The task is to find, among 15 crystals of space group P6_3/mmc, a crystal whose maximum zone-centre phonon frequency without LO shift is 301 cm⁻¹ within 20 cm⁻¹. Each candidate is computed in turn with r2SCAN in the unnamed code. For each candidate, the volume per atom from earlier calculations is listed here.

| candidate | volume per atom (Å³) |
|---|---|
| CoAgO2 | 10.870 |
| CaClF | 18.064 |
| Rb3As | 43.011 |
| Ti2AlC | 13.854 |
| LiScO2 | 12.467 |
| SrCuSb | 26.105 |
| LaCuO2 | 18.088 |
| LiSiPb | 21.168 |
| Nb2InC | 15.830 |
| Sc2In | 23.027 |
| YN | 17.146 |
| SiGe3C2 | 12.805 |
| Ni3Sb | 12.557 |
| SrAuAs | 24.781 |
| Mn3Ir | 11.395 |

For crystals of space group P6_3/mmc, a larger volume per atom mostly goes with a lower maximum zone-centre phonon frequency without LO shift, as earlier results show. We use this to choose.

A first calculation on SiGe3C2 returns 401 cm⁻¹. To bring the value down, Nb2InC is calculated (volume per atom 15.830 Å³, larger): 625 cm⁻¹. Here the rule of thumb fails: Nb2InC lies further from the target, so more than volume per atom matters. The search proceeds. To bring the result down, the search picks a crystal with a larger volume per atom: SrCuSb (26.105 Å³). It gives 183 cm⁻¹. The last two results, joined by a straight line, point to a volume per atom of about 23.362 Å³. Nearest among those left is Sc2In (23.027 Å³), which yields 233 cm⁻¹. Drawing a straight line through the last two points suggests a volume per atom of roughly 18.841 Å³. We take LaCuO2, with 18.088 Å³, and obtain 710 cm⁻¹. By a straight line through the two latest results, the target lies near a volume per atom of 22.323 Å³. Trying LiSiPb (21.168 Å³) gives 307 cm⁻¹. Here we have found the crystal in question, and no further run is needed.